The question here is what biaxial strain in the (10-10) plane brings the mean nearest-neighbour distance of TiNb3CN3 (R3m) to 2.1514 Å, to within 0.0030 Å. Calculations with r2SCAN in VASP 6.6.1 answer it. The settings we could run are -4.5, -3, -1.5 and 0 %. Nothing in between was computed.

Starting point 0 %, result 2.1614 Å.

The value so far is too high. Since stretching a crystal usually moves its atoms apart, the next run goes to −3 %, which gives 2.1276 Å.

A linear estimate gives about −0.9 %. The closest available setting is −1.5 %, with 2.1440 Å.

No setting hits the target. −1.5 % and 0 % are neighbours and their results bracket 2.1514 Å, yet both fall outside the tolerance. Best of the two is −1.5 % at 2.1440 Å. Interpolating linearly, the target would be reached near −0.9 %.